# Selecting among crystals of two elements by their band gap

Which of 12 crystals of two elements has a band gap of 1.2 eV, within 0.2 eV? The band gap was calculated for one candidate at a time with r2SCAN+D4 in VASP. All calculations start from structures relaxed with PBE. The known mean atomic masses of the candidates are as follows.

```
candidate           mean atomic mass (u)
CdTe (zinc blende)                120.00
KI (CsCl type)                     83.00
AuBi2 (fluorite)                  204.98
Ag2Te (P2_1/c)                    114.45
SiO2 (rutile)                      20.03
SrCa (P4/mmm)                      63.85
HgTe (P3_121)                     164.09
CdTe (rock salt)                  120.00
AlIn (Cmcm)                        70.90
Al2S3 (R-3c)                       30.03
MgTe (wurtzite)                    75.95
GaF3 (R-3c)                        31.68
```

In earlier results for crystals of two elements, crystals with a higher mean atomic mass have mostly shown a smaller band gap. This observation is used to choose among the candidates.

The search begins with AuBi2, which gives 0.0 eV. The value lies below the target. HgTe, whose mean atomic mass is lower at 164.09 u, is therefore calculated next and gives 0.8 eV. The next candidate is CdTe (zinc blende), selected for its lower mean atomic mass of 120.00 u, since the previous value was too low. Its result is 1.1 eV. This is the crystal that was looked for, and the search concludes after three runs.